At which strain along [110] under uniaxial stress does the volume per atom of Ca2GeO4 (I4/mmm) reach 11.83 Å³? A deviation of 0.01 Å³ is allowed. The runs use rigid-ion Morse in LAMMPS. The settings at which a calculation may be performed are restricted to 0, +0.5, +1 and +1.5 %.

A first calculation at 0 % gives 11.73 Å³. So far the result was too low. It is known that stretching a crystal usually gives it more volume. That pointed to +0.5 % as the next setting. The run gave 11.76 Å³. Draw a straight line through the last two results. It meets the target near +1.67 %. The closest setting is +1.5 %, which gives 11.83 Å³. This is within the tolerance. The search ends here.